Calculations with LDA, run in VASP 6.6.1, can tell us at which share of Cs replaced by K the volume per atom of CsCl (CsCl type) comes to 24.26 Å³, within a tolerance of 0.40 Å³. It helps to keep in mind that the calculations cover just 0, 25, 50, 75 and 100 %, and nothing beyond these settings.

Starting at 25 %, the calculation returns 30.07 Å³. The value is above the target, but from one run we cannot yet tell which way the setting should change. A second run at 50 % gives 28.48 Å³. Continuing in the same direction, to 100 %, gives 24.12 Å³, since the previous step had not gone far enough. This is close enough to the target of 24.26 Å³, so the search stops after three runs. Interpolated between the runs, the point of exactly 24.26 Å³ lies near 98.4 %.